# The biaxial strain in the (0001) plane needed for a target mean nearest-neighbour distance in Si2Ge2SnC (P3m1)

This search looks for the biaxial strain in the (0001) plane at which the mean nearest-neighbour distance of Si2Ge2SnC (P3m1) hits 2.1541 Å to within 0.0020 Å, using LDA as implemented in CP2K. Only -2, -1, 0, +1 and +2 % are available as settings for a run.

The first run, at −2 %, gives 2.1446 Å. The current result is too low. It helps to recall that stretching a crystal usually moves its atoms apart. Following that, we moved to 0 %, with a result of 2.1650 Å. Fitting a straight line to the last two runs gives an estimate of about −1.1 %. We take −1 %, as close as we can get, and obtain 2.1547 Å. The result lies within the tolerance, and we stop the search at this point.